Which of 8 crystals of space group P3m1 has an effective hole mass of 0.6 mₑ, within 0.1 mₑ? We answer this by calculating the effective hole mass with revTPSS in VASP, one candidate after the other. Earlier calculations have already provided the band gap of these candidates. They are listed here.

| candidate | band gap (eV) |
|---|---|
| Ga2CS | 1.212 |
| Y2CdSe4 | 0.657 |
| Al3AsP2 | 1.349 |
| Mg4SiSnO8 | 2.956 |
| ScBN2 | 2.017 |
| MgZnSe2 | 1.869 |
| Al3Sb2As | 0.623 |
| LuYO3 | 4.324 |

The search is guided by a trend seen in earlier results for crystals of space group P3m1. Those with a larger band gap mostly also have a larger effective hole mass.

The first candidate is ScBN2, and its effective hole mass comes out as 1.1 mₑ. Too high, so we choose a smaller band gap. The next candidate is Ga2CS (1.212 eV), which gives 0.3 mₑ. A straight line through the last two results puts the target at a band gap of about 1.514 eV. Of the candidates left, Al3AsP2 comes nearest (1.349 eV), and it gives 0.3 mₑ. Since the value is too low, we pick MgZnSe2, whose band gap is larger at 1.869 eV. The calculation gives 0.4 mₑ. At this point the search has run out of useful candidates. Based on what we have computed and on the rule we followed, the wanted crystal should have its band gap somewhere between 1.869 eV and 2.017 eV. None of the remaining candidates does. The closest we came was MgZnSe2, with 0.4 mₑ.